How the pressure sets the lattice parameter a of BaSrTi2O6 (Pmm2)

Here we want to know what pressure brings the lattice parameter a of BaSrTi2O6 (Pmm2) to 3.896 Å, within a tolerance of 0.002 Å. Each step is a calculation with PBEsol using Quantum ESPRESSO. For this question, the allowed settings are 0, 3, 6 and 9 GPa. A run at any other setting is not possible.

As a first run, we take 0 GPa. This gives 3.928 Å. So far the value is too high. Since pressure usually shortens the lattice parameters, the next setting should lie on the side this points to, so we try 6 GPa. It gives 3.896 Å. Here the result matches the target of 3.896 Å within the tolerance, and the search ends.